### Finding the pressure that gives Au (fcc) a chosen product of resistivity and mean free path

For Au (fcc), we search for the pressure that gives a product of resistivity and mean free path of 8.376 ×10⁻¹⁶ Ω m² within 0.010 ×10⁻¹⁶ Ω m². The calculations use PBE+D3 in VASP 6.6.1. Only the settings 0, 2, 4 and 8 GPa are open to calculation.

The search begins at 8 GPa, where the result is 8.169 ×10⁻¹⁶ Ω m².

A first result below the target at the outermost setting leaves only one direction open. The search therefore turns to 4 GPa and finds 8.275 ×10⁻¹⁶ Ω m².

From a linear estimate through the last two runs, the target lies at about 0.2 GPa. The closest setting we can use is 0 GPa, which gives 8.408 ×10⁻¹⁶ Ω m².

Between 0 GPa and 4 GPa the result passes the target, so we run at 2 GPa next. This gives 8.340 ×10⁻¹⁶ Ω m².

Neither 0 GPa nor 2 GPa gives a result within the tolerance, although the target of 8.376 ×10⁻¹⁶ Ω m² lies between them and no setting exists in between. The nearest result belongs to 0 GPa, with 8.408 ×10⁻¹⁶ Ω m², and a straight line through both results meets the target at approximately 0.9 GPa.